The task is to find, among 12 sulfur-doped crystals, one with a change in volume per atom of 2.0 % to within 0.1 %. Candidates are calculated one by one with r2SCAN in the unnamed plane-wave code.

Values of the distance to the site's neighbours from earlier calculations are given for each candidate in the table below.

| candidate | crystal structure | defect | mean distance to neighbours (Å) |
|---|---|---|---|
| Ni2SiO4 | spinel | S-doped, cell of 28 atoms | 2.084 |
| Nb2AsP | Imm2 | S-doped, cell of 36 atoms | 2.570 |
| AlN | zinc blende | S-doped, cell of 54 atoms | 2.201 |
| HfC | rock salt | S-doped, cell of 54 atoms | 2.471 |
| Hf3Nb2C5 | R-3m | S-doped, cell of 30 atoms | 2.512 |
| ZrHf2Ta3N6 | P3m1 | S-doped, cell of 48 atoms | 2.385 |
| TiZn3AgP4 | P-43m | S-doped, cell of 36 atoms | 2.525 |
| MgZn5O6 | P3m1 | S-doped, cell of 36 atoms | 2.254 |
| Rb3As | P6_3/mmc | S-doped, cell of 24 atoms | 3.782 |
| NbGaO4 | C2/m | S-doped, cell of 36 atoms | 2.253 |
| ZnSnAs2 | I-42d | S-doped, cell of 32 atoms | 2.549 |
| Zr3CN | R3c | S-doped, cell of 30 atoms | 2.477 |

Earlier results for sulfur-doped crystals show that those with a larger distance to the site's neighbours mostly have a smaller change in volume per atom. This guides the choice of candidate.

1. The search begins with S-doped Rb3As, which gives -0.3 %.
2. The result falls short of the target. The next candidate is therefore S-doped Nb2AsP, whose distance to the site's neighbours is smaller at 2.570 Å, and it yields -0.6 %.
3. With S-doped Nb2AsP, the search moves away from the target despite the rule of thumb, indicating that more than the distance to the site's neighbours matters. With the result below the target, S-doped Ni2SiO4 follows, having a distance to the site's neighbours of 2.084 Å, which is smaller. Its result is 4.7 %.
4. From the last two results, a linear estimate suggests a distance to the site's neighbours of about 2.332 Å. The remaining candidate nearest to this is S-doped ZrHf2Ta3N6 (2.385 Å), giving 2.0 %.

The result falls within the tolerance of the target, so this is the crystal being sought.